The target is a density of 4.53 g/cm³, with a tolerance of 0.10 g/cm³, and the candidates are 10 crystals that contain lithium. Their density is calculated individually with MACE-MPA-0+D3(BJ) in MACE. The table below gives the known mean atomic mass of every candidate.

| candidate | structure | mean atomic mass (u) |
|---|---|---|
| LiBiO2 | P4mm | 62.0 |
| Li2CdSiO4 | C222_1 | 27.3 |
| LiCNO | R3m | 12.2 |
| Li2GaInSe4 | Pm | 64.3 |
| CaLi4N2 | I4_1/amd | 13.7 |
| NaLiTaNbS6 | R3 | 49.6 |
| BaLiF3 | cubic perovskite | 40.3 |
| LiNbAlSbO6 | Pm | 34.5 |
| Li3Al2GaS6 | C2 | 28.1 |
| Li9P2N | R-3m | 11.5 |

Among crystals that contain lithium, a higher mean atomic mass has mostly gone with a higher density in earlier results, and the choice is made accordingly.

Starting with LiCNO, one obtains 1.77 g/cm³. Being below the target, the result points to a crystal with a higher mean atomic mass. For BaLiF3, with 40.3 u, the calculation gives 5.21 g/cm³. A straight line through the last two results places the target at a mean atomic mass of about 34.7 u. Of the remaining candidates, LiNbAlSbO6 comes nearest (34.5 u), and it gives 4.58 g/cm³. This is the crystal that was looked for, and the search stops here.